Among 12 films that contain magnesium, one with a band gap of 0.90 eV is sought. The tolerance is 0.10 eV. Calculations run one by one with VASP and PBE. The table below lists one value per candidate. That value is the mean nearest-neighbour distance, taken from earlier calculations.

| candidate | crystal structure | film | mean nearest-neighbour distance (Å) |
|---|---|---|---|
| Mg2TeS(010) | Cm | 8.7 Å | 2.506 |
| Mg2Cd(001) | Cmcm | 7.6 Å | 3.075 |
| MgTiO3(001) | C2/m | 5.9 Å | 1.907 |
| MgAgSb(100) | P4/nmm | 6.7 Å | 2.761 |
| MgZnCd2Te4(010) | Cm | 9.2 Å | 2.726 |
| CaMg(11-20) | R-3m | 3.7 Å | 3.369 |
| Mg2ZnHgTe4(11-20) | R3m | 6.9 Å | 2.731 |
| Mg5Zn2O7(110) | – | 10 Å, Zn at the surface | 2.084 |
| MgO(110) | – | 14 Å, Mg at the surface | 2.075 |
| MgCd4TeS4(100) | I-4m2 | 4.3 Å | 2.486 |
| Mg5In(10-10) | P-62m | 9.6 Å | 3.121 |
| Mg5ZnO6(100) | C2/m | 6.4 Å | 2.115 |

For films that contain magnesium, the mean nearest-neighbour distance and the band gap tend to move in opposite directions. A larger mean nearest-neighbour distance usually means a smaller band gap. The search uses this pattern. For MgTiO3(001), the first candidate, the band gap is 3.42 eV. This is above the target. The next candidate should have a larger mean nearest-neighbour distance. The choice is MgAgSb(100) (2.761 Å), which gives 0.00 eV. If the last two results are joined by a straight line, the target corresponds to a mean nearest-neighbour distance of roughly 2.536 Å. Among those not yet calculated, Mg2TeS(010) (2.506 Å) is nearest, and the result is 2.38 eV. The linear estimate from the last two results is a mean nearest-neighbour distance of roughly 2.665 Å. MgZnCd2Te4(010), with 2.726 Å, is the closest of those left, and its result is 1.69 eV. The value is too high. The search moves to a larger mean nearest-neighbour distance. For Mg2ZnHgTe4(11-20), with 2.731 Å, the result is 1.58 eV. The search ends without a match. The results so far and the rule that guided the search place the wanted mean nearest-neighbour distance between 2.731 Å and 2.761 Å. No untried candidate has a mean nearest-neighbour distance in that range. The closest result was that of Mg2ZnHgTe4(11-20), at 1.58 eV.